**Target elastic constant C44 among crystals of space group Pm-3m**

We look among 10 crystals of space group Pm-3m for an elastic constant C44 of 14.7 GPa within 3.0 GPa, calculating one candidate after another with PBEsol in Quantum ESPRESSO.

Known mean nearest-neighbour distances of the candidates, from earlier calculations:

| candidate | mean nearest-neighbour distance (Å) |
|---|---|
| Ti3TaC4 | 2.1680 |
| Mg3CdO4 | 2.1989 |
| La3InC | 2.7985 |
| Sr3PbO | 2.7706 |
| Co3PbN | 2.0924 |
| MgSc3C | 2.4734 |
| K3IO | 2.8464 |
| Sc3GaC | 2.3985 |
| Sr3NCl3 | 2.8297 |
| Sr3AsBr3 | 3.0891 |

For crystals of space group Pm-3m, earlier results link a larger mean nearest-neighbour distance mostly to a lower elastic constant C44. The next candidate is picked accordingly.

For MgSc3C, tried first, the elastic constant C44 comes out at 63.4 GPa.

Too high, hence La3InC, with mean nearest-neighbour distance 2.7985 Å, which is larger. It gives 35.5 GPa.

A straight line through the last two results puts the target at a mean nearest-neighbour distance of about 3.0409 Å. Nearest among those left is Sr3AsBr3 (3.0891 Å), which gives 13.4 GPa.

This is the crystal sought. The search took three runs.